Runs with PET-OMAD-S in UPET were made to find the share of Mg replaced by Cd at which Mg10InAs (Amm2) had a lattice parameter a of 10.1019 Å, within 0.0060 Å. The set of settings at which runs could be made was restricted to 0, 3.33, 5 and 10 %.

At 3.33 %, the first run gave 10.0683 Å. As the value fell short of the target and one run could not show the direction, a second run was made at 5 %. It returned 10.0600 Å. The previous step moved away from the target, so the search turned to 0 %, on the other side. This gave 10.0996 Å. This met the tolerance, and no further runs were needed. In total, three runs were made.